Exercise: which of 15 crystals of space group Cm has a volume per atom of 21.529 Å³, within 0.800 Å³? The volume per atom is calculated with PET-MAD-S 1.6+D3(BJ) in UPET 0.3.1, one candidate at a time. The table lists the known mean atomic mass of each candidate.

```
candidate    mean atomic mass (u)
Mo4Se3S5                    65.08
MoSeS                       68.99
Cd3Hg3Te5Se                138.00
In8TeSe6S                   97.00
Ga2InP3                     57.86
MgGe2SnN4                   43.04
Sb4TeSe5                   100.95
AlIn3Se4                    85.92
Sc2GaIn3N6                  49.01
WMoTeS3                     83.93
Bi5SbTe9                   154.34
Mo5Te2Se8                   91.11
Hg4Se3S                    133.92
Si3GeSnC3                   38.95
Mo4SeS7                     57.27
```

What do earlier results tell us? For crystals of space group Cm, the volume per atom is mostly larger when the mean atomic mass is higher. We pick candidates with this in mind.

We start with Bi5SbTe9. The result is 34.686 Å³. This is too high. So we pick a crystal with a lower mean atomic mass: Mo5Te2Se8, with 91.11 u. It gives 21.728 Å³. So this is the crystal we wanted. The search took two runs.